### Target maximum zone-centre phonon frequency without LO shift among crystals that contain germanium

One candidate at a time, MACE-MPA-0+D3(BJ) calculations in MACE give the maximum zone-centre phonon frequency without LO shift of 14 crystals that contain germanium, until one reaches 335 cm⁻¹ within 30 cm⁻¹.

The table lists the known mean atomic mass of every candidate.

```
candidate,structure,mean atomic mass (u)
InGeTe3,R-3,114.05
Si2GePbO8,C2,38.67
Ge2CO2,I-4m2,37.85
GeSnSe4,C2/m,84.54
ZrMnIrGe,F-43m,102.75
MgGe2SnN4,Cm,43.04
La2GeBr2,R-3m,102.05
Cu2HgGeS4,I-42m,66.07
TiMnIrGe,F-43m,91.91
Zr3GeO8,P-4m2,39.52
Mg2SiGeN4,I-4,25.67
Na2GeS3,Cmc2_1,35.80
Ti2GeO6,C222,29.37
Ge2CO6,C222,28.14
```

Earlier results for crystals that contain germanium show that those with a higher mean atomic mass mostly have a lower maximum zone-centre phonon frequency without LO shift, which guides the choice. The first candidate is Ge2CO6, with a maximum zone-centre phonon frequency without LO shift of 1081 cm⁻¹. The value is above the target. A candidate with a higher mean atomic mass, La2GeBr2 at 102.05 u, gives 183 cm⁻¹. A straight line through the last two points meets the target at a mean atomic mass of about 89.54 u, so TiMnIrGe (91.91 u) is next. It gives 270 cm⁻¹. A straight line through the last two results puts the target at a mean atomic mass of about 84.33 u. Of those left, GeSnSe4 comes nearest (84.54 u) and gives 216 cm⁻¹. GeSnSe4 takes the result further from the target, contrary to expectation from its mean atomic mass. Other factors matter, and the search continues. To raise the result, Cu2HgGeS4 is chosen for its lower mean atomic mass of 66.07 u. It gives 351 cm⁻¹. This crystal satisfies the target within tolerance and is the one sought.